### Finding the biaxial strain in the (0001) plane at which In3Ni2 (P-3m1) reaches a set strain normal to the plane

Using PBE in the unnamed code, runs at several settings of biaxial strain in the (0001) plane are made until the strain normal to the plane of In3Ni2 (P-3m1) lies within 0.1 % of 0.6 %. Runs can be done only at -2, -1, +1 and +2 %.

At +2 %, the first run gives −1.2 %. Known from physics: a crystal that is stretched in a plane usually gets thinner across it. With the current value too low, the search moves to −1 % and obtains 0.6 %. That result is close enough to the target of 0.6 %, and the search stops after two runs.